TaVN2 (Imm2): thickness of a film with (100) faces required for a target density of states near the Fermi level

The thickness of a film with (100) faces is sought at which TaVN2 (Imm2) has a density of states near the Fermi level of 0.755 states/eV per atom, within 0.020 states/eV per atom, using calculations with PBEsol in SIESTA. The crystal structures had been relaxed beforehand with PBE. Runs could be performed at 4.3, 5.8, 7.2 and 8.6 Å and at no other settings.

The search starts at 8.6 Å, which gives 0.649 states/eV per atom. The first run, at the extreme end of the available settings, gives a value below the target, so only the settings on one side remain. The next is 5.8 Å, which gives 0.748 states/eV per atom. With this value inside the tolerance, no further runs are needed.